Task: among 9 films with (010) faces, find one with an ionisation energy of 7.857 eV, within 0.100 eV. Method: r2SCAN. Program: VASP. One candidate per run. The candidates and their mean nearest-neighbour distance, as known from earlier calculations, are as follows.

| candidate | crystal structure | film | mean nearest-neighbour distance (Å) |
|---|---|---|---|
| Sr3As4(010) | Fdd2 | 4.4 Å | 2.7667 |
| GaInTeS2(010) | Imm2 | 15.0 Å | 2.4084 |
| TiGeO4(010) | Cmmm | 6.4 Å | 1.8444 |
| Pb5Se2S3(010) | Immm | 6.1 Å | 2.7148 |
| ZrTiO4(010) | P2_1/m | 3.8 Å | 1.8622 |
| Ga2InAs3(010) | Cmc2_1 | 7.1 Å | 2.4436 |
| TiO2(010) | Pbca | 13.8 Å | 1.8742 |
| Al2In3As3P2(010) | Cm | 8.3 Å | 2.4326 |
| PbCl2(010) | Pnma | 9.0 Å | 2.7674 |

Among films with (010) faces, a larger mean nearest-neighbour distance mostly goes with a lower ionisation energy, according to earlier results. We use this to choose the next candidate.

1. GaInTeS2(010) is calculated first. The ionisation energy is 5.498 eV.
2. Below the target. Next candidate: ZrTiO4(010), with a smaller mean nearest-neighbour distance of 1.8622 Å. Result: 7.894 eV.

It meets the target of 7.857 eV within the tolerance. The search stops after two runs.